The question was which of 13 crystals of space group R3m had an effective hole mass of 2.595 mₑ, within 0.040 mₑ. The effective hole mass was calculated for one candidate at a time with r2SCAN in VASP. For each candidate, the band gap from earlier calculations is collected in the table below.

| candidate | band gap (eV) |
|---|---|
| Zn5Te4Se | 1.174 |
| Y2ScInN4 | 1.234 |
| Al3B2P5 | 1.218 |
| Mg5Te3Se2 | 2.421 |
| Ga6InN7 | 1.058 |
| LiAlTe2 | 0.759 |
| AlGa4As5 | 1.110 |
| BaSr2Nb2O8 | 4.990 |
| GaIn4AsP4 | 0.487 |
| Lu2YAlN4 | 0.599 |
| MgAl3InCdS8 | 2.298 |
| CdHgS2 | 0.497 |
| ZnInPTe | 0.900 |

Earlier results for crystals of space group R3m showed that those with a larger band gap mostly had a larger effective hole mass, and this guided the choice of candidates.

1. For the first candidate, Ga6InN7, the calculation gave an effective hole mass of 0.584 mₑ.
2. This was too low, so a crystal with a larger band gap was tried next: BaSr2Nb2O8, with a band gap of 4.990 eV. It gave 2.579 mₑ.

With this result the crystal being looked for had been found, after two runs.